The task is to find which of 9 crystals that contain nitrogen has a minimum direct gap of 1.11 eV, within 0.07 eV. For this, the minimum direct gap of one candidate after another is calculated with PBEsol, using VASP 6.6.1.

Earlier calculations have provided the mean nearest-neighbour distance of all candidates. They are collected in the following table.

```
candidate          mean nearest-neighbour distance (Å)
ScAlBN3 (P-3m1)                                 1.7666
GeSn2N4 (R3m)                                   2.0154
ScAl2InN4 (P-42m)                               1.9677
Y4InN5 (Immm)                                   2.3941
ScGaN2 (P-3m1)                                  2.1695
Sc3Al2InN6 (C2)                                 2.1190
HfSi2N4 (Cc)                                    1.7612
ScAlB2N4 (P-42m)                                1.7320
SbNO (Cc)                                       1.9519
```

Among crystals that contain nitrogen, a larger mean nearest-neighbour distance has mostly been found together with a smaller minimum direct gap in earlier results. The search is guided by this rule.

The first candidate is ScGaN2, for which a minimum direct gap of 0.92 eV is obtained. A smaller mean nearest-neighbour distance should bring the value up, so GeSn2N4 is chosen, with 2.0154 Å. Its result is 0.29 eV. The rule of thumb does not hold for GeSn2N4: its result has moved away from the target. Other factors besides mean nearest-neighbour distance must play a part, and the search is continued. A smaller mean nearest-neighbour distance should bring the value up, so ScAlBN3 is chosen, with 1.7666 Å. Its result is 1.10 eV. This result lies within the tolerance, and the search among the crystals is stopped here after three runs.